Question: at which strain along [100] under uniaxial stress does the volume per atom of Mo4Se7S (Pm) reach 19.284 Å³, within 0.030 Å³? I answer it with PBE+D3(BJ) calculations in VASP. I can only run the calculations at -2.4, -1.2, 0, +1.2 and +2.4 %.

First run at 0 %: 19.437 Å³. Stretching a crystal usually gives it more volume. With the current value too high, that points me to -1.2 %, and the run there gives 19.290 Å³. That is within the tolerance, so I stop here after two runs.